Target density of WC (P6_3mc) via control of biaxial strain in the (0001) plane

The question is at which biaxial strain in the (0001) plane the density of WC (P6_3mc) equals 13.171 g/cm³, to within 0.030 g/cm³. It is answered by PBE calculations carried out in VASP 6.6.1. Runs are available only at the following settings: 0, +1.2, +2.4 and +3.6 %.

At 0 %, the calculated value is 13.358 g/cm³.

As stretching a crystal usually lowers its density, a value that is too high indicates on which side to continue. The next run uses +1.2 % and yields 13.167 g/cm³.

The tolerance is met. No further runs are made.